**The density of crystals of space group Fm-3m that contain oxygen: finding a match to a target**

The task: find which of 14 crystals of space group Fm-3m that contain oxygen reaches a density of 7.045 g/cm³, within 0.100 g/cm³, calculating one candidate at a time with PBEsol in VASP 6.6.1. The candidates and their known mean atomic mass are as follows:

```
candidate,mean atomic mass (u)
Sr2YSbO6,48
LiW2O6,52
ScTaSn2O6,56
ZrHfSn2O6,60
SrEuTi2O6,43
Ba2TaAlO6,58
Sr6GeO8,48
Ca2NiMoO6,33
Sr2TiMnO6,37
LaMg2NbO6,38
Sr2ZrGeO6,44
Ba2PrSbO6,63
Ca2SiGeO6,28
ZrV2PbO6,50
```

Earlier results for crystals of space group Fm-3m that contain oxygen show that those with a higher mean atomic mass mostly have a higher density. This guides the choice.

For Sr2YSbO6, the first candidate, the density is 5.612 g/cm³. Too low. Moving to a higher mean atomic mass, the next candidate is ZrHfSn2O6 (60 u), which yields 7.200 g/cm³. The last two results, joined by a straight line, suggest a mean atomic mass of about 59 u. Among the rest, Ba2TaAlO6 (58 u) is nearest. It gives 7.602 g/cm³. The step to Ba2TaAlO6 went away from the target despite the rule of thumb. Since the mean atomic mass is not all that counts, the search goes on. Since the value is too high, the next choice is LiW2O6, whose mean atomic mass is lower at 52 u. The result is 6.936 g/cm³. The value is too low, so ScTaSn2O6 is tried next for its higher mean atomic mass of 56 u. It gives 7.046 g/cm³. This crystal is the one looked for, found after five runs.